**Which biaxial strain in its plane gives the target mean nearest-neighbour distance in LaYGeI2 (single layer)**

Aim: find the biaxial strain in its plane at which LaYGeI2 (single layer) has a mean nearest-neighbour distance of 3.1200 Å, within 0.0020 Å. Method: MACE-MPA-0, run in MACE. The choice is restricted to -1.5, -0.75, 0, +0.75 and +1.5 %.

The search begins at 0 %, which gives 3.1027 Å. So far the result is too low. It is known that stretching a crystal usually moves its atoms apart. The search therefore moves to +0.75 %, which gives 3.1117 Å. A straight line through the last two runs reaches the target at about +1.44 %. The nearest available setting, +1.5 %, gives 3.1208 Å. The result is within the tolerance. The search is complete after three runs.